The task is to find a crystal with an effective electron mass of 0.27 mₑ, within 0.02 mₑ, among 11 crystals of space group P-4m2. Each candidate is calculated separately with SCAN in VASP 6.6.1.

The following table gives the minimum direct gap of the candidates. The values come from earlier calculations.

| candidate | minimum direct gap (eV) |
|---|---|
| NaCdCuTe2 | 0.556 |
| NaMgCuTe2 | 1.434 |
| ScBN2 | 0.988 |
| AlIn5P6 | 1.326 |
| Y2AlInN4 | 1.228 |
| ZrHfO4 | 4.948 |
| Al3GaSb4 | 1.037 |
| HfSnO4 | 2.763 |
| ZnBeS2 | 3.627 |
| ScInN2 | 2.221 |
| InBN2 | 1.077 |

Earlier work on crystals of space group P-4m2 shows a common tendency. Those with the larger minimum direct gap mostly also have the larger effective electron mass. The next candidate is chosen with this in mind.

We begin with ZrHfO4, which gives 0.88 mₑ.

The result exceeds the target. We therefore turn to NaMgCuTe2, whose minimum direct gap of 1.434 eV is smaller. Its value is 0.15 mₑ.

The straight line through the previous two results points to a minimum direct gap of about 2.012 eV. The nearest candidate left is ScInN2, whose minimum direct gap is 2.221 eV. The result is 0.27 mₑ.

The target is reached with ScInN2, which gives 0.27 mₑ.